For Sb (R-3m), the strain along [11-20] under uniaxial stress was sought at which the volume per atom equalled 31.775 Å³ to within 0.008 Å³. All runs used PBE in VASP. The available runs covered 0, +0.5, +1 and +1.5 %, and nothing in between or beyond.

The search started at +1 %, which gave 31.875 Å³.

It was known that stretching a crystal usually gives it more volume. As the current value was too high, the search moved to 0 %, which gave 31.773 Å³.

The result met the target of 31.775 Å³ within the tolerance, so no further runs were made.